### Ga6Sb3AsP2 (Pm): finding the biaxial strain in the (001) plane that gives the wanted mean nearest-neighbour distance

Here we look for a biaxial strain in the (001) plane that brings the mean nearest-neighbour distance of Ga6Sb3AsP2 (Pm) to 2.4450 Å. The tolerance is 0.0010 Å. The runs use PET-MAD-S 1.6 in UPET. The calculations can be done at -2.4, -1.6, -0.8 and 0 %. No other settings are available.

Our first setting is 0 %. It gives 2.4720 Å.

The last value was too high. Since stretching a crystal usually moves its atoms apart, the right move is toward -1.6 %. The result there is 2.4550 Å.

Using a straight line through the last two runs, we expect the target near -2.54 %. The closest setting is -2.4 %, and it gives 2.4455 Å.

The search ends here, after three runs, since this result meets the target within the tolerance.